Searching films with (001) faces for a target electron affinity

The task is to find, among 10 films with (001) faces, a crystal with an electron affinity of 1.14 eV, within 0.20 eV. Each candidate is calculated in turn with r2SCAN in GPAW. We took structures that had already been relaxed with PBEsol. For each candidate, the band gap is known from earlier calculations and appears below.

| candidate | crystal structure | film | band gap (eV) |
|---|---|---|---|
| Mg3Ge2O5(001) | – | 10 Å, Ge at the surface | 2.198 |
| Cu4Ag2S3(001) | – | 8 Å, Ag at the surface | 0.850 |
| Zn2Cd3O5(001) | – | 12 Å, Zn at the surface | 0.338 |
| KNaH2(001) | – | 11 Å, Na at the surface | 3.411 |
| NaH(001) | rock salt | 21.6 Å | 3.809 |
| TlHgSe(001) | – | 7 Å, Tl at the surface | 0.689 |
| Hf3Se2O4(001) | – | 8 Å, Se at the surface | 1.270 |
| KH(001) | – | 11 Å, K at the surface | 3.612 |
| TiGe2O6(001) | C2/c | 5.2 Å | 3.344 |
| CsKH2(001) | – | 11 Å, Cs at the surface | 1.712 |

Earlier results give us a hint for films with (001) faces. Those whose band gap is larger mostly have an electron affinity that is smaller, so we pick candidates with that in mind. The first candidate is KH(001), with an electron affinity of 0.41 eV. Since the result is below the target, we pick a crystal with a smaller band gap, namely TiGe2O6(001) (3.344 eV). It gives 4.57 eV. A straight line through the last two results puts the target at a band gap of about 3.565 eV. Of the crystals left, KNaH2(001) comes nearest, at 3.411 eV, and gives 1.20 eV. This crystal is the one we were looking for, and the search stops here.